The question addressed here was at which thickness of a film with (11-20) faces the surface energy of AlB2AsP2 (P3m1) would equal 0.78 J/m² to within 0.01 J/m². It was answered with PBEsol calculations in VASP. The grid of settings comprised 5, 6.7, 8.3 and 10 Å only.

A first calculation was made at 6.7 Å and gave 0.82 J/m². Since the value was above the target and one run gave no indication of direction, a second calculation was performed at 10 Å, yielding 0.71 J/m². Because the target fell between the results for 6.7 Å and 10 Å, the search continued at 8.3 Å, which lies between them. The result was 0.78 J/m². This met the target: at 8.3 Å, the value was 0.78 J/m², after three runs in total.